Formation energy across crystals that contain aluminium

I used vdW-DF-cx in SIESTA 5.4.2 to find which of 11 crystals that contain aluminium reaches a formation energy of -0.274 eV/atom. The tolerance was 0.030 eV/atom, and each run covered one candidate. Each candidate's mean nearest-neighbour distance is known from earlier calculations, as follows:

```
candidate    structure  mean nearest-neighbour distance (Å)
AlIn4Sb4As         R3m                                 2.74
AlCuSe2            R3m                                 2.39
AlGa2As2P           Cm                                 2.42
AlInPCl            R3m                                 2.60
AlB2N3              Cm                                 1.56
AlGa2SbAs2          Cm                                 2.51
ScAlIn2N4         Cmmm                                 2.20
TiAl3           I4/mmm                                 2.72
LaAlO3            R-3c                                 2.03
Zr10AlSnPb6      P-31m                                 2.92
AlGaPN            P3m1                                 2.05
```

Earlier results for crystals that contain aluminium show that those with a larger mean nearest-neighbour distance mostly have a higher formation energy. I used that to choose among the candidates.

The search began with AlGaPN. That gives -0.488 eV/atom. The value is too low. Next came ScAlIn2N4, with a larger mean nearest-neighbour distance of 2.20 Å. That gives -0.853 eV/atom. The rule of thumb doesn't hold for ScAlIn2N4. Its result moved away from the target, so mean nearest-neighbour distance is not the whole story. To raise the value, the next candidate is AlGa2As2P, with a larger mean nearest-neighbour distance, namely 2.42 Å. Its result is -0.400 eV/atom. A straight line through the last two results puts the target at a mean nearest-neighbour distance of about 2.48 Å. AlGa2SbAs2 comes nearest among those left, at 2.51 Å. It gives -0.285 eV/atom. So this is the crystal that meets -0.274 eV/atom.